**Mean nearest-neighbour distance of Ge (diamond) as a function of share of Ge replaced by Si**

A series of PBE calculations with the unnamed code was used to identify the share of Ge replaced by Si at which the mean nearest-neighbour distance of Ge (diamond) comes to 2.3892 Å, within 0.0040 Å. Calculations are available only at the following settings: 0, 12.5, 62.5, 75 and 100 %.

We began at 12.5 %, which yields 2.4615 Å. This is too high, and since the direction of change is not yet known, a second run was made at 75 %. It gives 2.3865 Å. The target is thus met at 75 %, where the calculation gives 2.3865 Å.